# Screening crystals of space group I4/mmm by Debye temperature

The task is to find which of 10 crystals of space group I4/mmm has a Debye temperature of 544.8 K, within 10.0 K. The Debye temperature is calculated for one candidate at a time with LDA in GPAW. For each candidate, the volume per atom is already available from earlier calculations. The values are as follows.

| candidate | volume per atom (Å³) |
|---|---|
| C | 5.820 |
| CuAgSn | 17.189 |
| Sr2Hg | 35.259 |
| TaW2 | 15.864 |
| W2Mo | 15.232 |
| BaPd2P2 | 18.035 |
| Ge | 23.626 |
| SnPb2TeSe2 | 28.224 |
| SrCu2Se2 | 18.786 |
| NbW2 | 15.839 |

Among crystals of space group I4/mmm, a larger volume per atom has mostly gone with a lower Debye temperature in earlier results, and the search uses this to choose the next candidate. Our first calculation, for SrCu2Se2, gives a Debye temperature of 247.5 K. That is too low, so the next candidate has a smaller volume per atom: NbW2, with 15.839 Å³. It gives 370.7 K. Since the value is too low, we pick W2Mo, whose volume per atom is smaller at 15.232 Å³. The calculation gives 398.2 K. The target lies above this result, so the search continues with C, which has a smaller volume per atom of 5.820 Å³. It yields 2043.2 K. At this point the search has run out of useful candidates. Based on what we have computed and on the rule we followed, the wanted crystal should have its volume per atom somewhere between 5.820 Å³ and 15.232 Å³. None of the remaining candidates does. The closest we came was W2Mo, with 398.2 K.